The aim was to find the strain along [11-20] under uniaxial stress for which the volume per atom of GaIn3Se4 (P3m1) equals 28.162 Å³ to within 0.030 Å³. To this end, PBE+D3(BJ) calculations were run with GPAW 26.7.0. For this search, computations are limited to the settings -2, -1, 0, +1 and +2 %.

A first calculation was made at 0 %, yielding 28.018 Å³.

A value that is too low has been obtained up to this point. Since stretching a crystal usually gives it more volume, the setting +1 % is selected next, and the result is 28.156 Å³. This lies within the tolerance, and the search is ended.